Finding the thickness of a film with (100) faces that gives GeO2 (rutile) a set electron affinity

Task: find the thickness of a film with (100) faces at which the electron affinity of GeO2 (rutile) reaches 5.45 eV within 0.01 eV, using PBE0@PBE calculations in GPAW 26.7.0. Each structure was first relaxed with r2SCAN. The calculations can be run at 4.4, 6.6, 8.9 and 11.1 Å and at no other setting.

First, at 4.4 Å, the result is 5.18 eV. Since the first run, at an end setting, already gave a value that is too low, only one side is left. Next: 6.6 Å, giving 5.30 eV. Still short of the target, so the next run goes further, to 11.1 Å, and gives 5.45 eV. This meets the target: 11.1 Å gives 5.45 eV, after three runs.